At what pressure does the lattice parameter c of ZrHf2TiO8 (Pmm2) reach 10.147 Å, to within 0.020 Å? This is answered with a series of SevenNet-0 calculations in SevenNet. Calculations can be carried out only at 0, 5, 10 and 15 GPa, so any answer is restricted to these settings.

Starting at 0 GPa gives a value of 10.477 Å. Because pressure usually shortens the lattice parameters and the current value is too high, the workflow selects 10 GPa as the next setting. It returns 10.135 Å.

As this falls within the tolerance, the search is complete after two runs. For reference, interpolating between runs places exactly 10.147 Å at around 9.65 GPa.